### Screening of crystals of space group I4/mcm for a given volume per atom

Among 16 crystals of space group I4/mcm, one with a volume per atom of 22.265 Å³ (tolerance 0.600 Å³) is sought. Candidates are calculated one by one using r2SCAN in the unnamed code. The known mean atomic mass of each candidate is listed below.

```
candidate  mean atomic mass (u)
MgPbS2                       74
YScO3                        36
CsAgF3                       60
GaInSe2                      86
KInTe2                      102
Mn2B                         40
SrSnO3                       51
Ta2Pt                       186
KSn2Cl5                      57
PbSe2                       122
MnSi2                        37
Zn2Ag                        80
CdPbS2                       96
Ta2B                        124
In2Ni                        96
VSb2                         98
```

For crystals of space group I4/mcm, earlier results link a higher mean atomic mass to a mostly larger volume per atom. The next candidate is chosen on that basis. Starting with GaInSe2, the calculated volume per atom is 26.093 Å³. Above target. The next candidate, CsAgF3, has a lower mean atomic mass of 60 u and returns 17.546 Å³. Linear estimate from the last two points: mean atomic mass about 74 u. The closest remaining candidate is MgPbS2, at 74 u, which yields 21.946 Å³. That matches the target of 22.265 Å³, so this crystal is the one sought. The search is complete after three runs.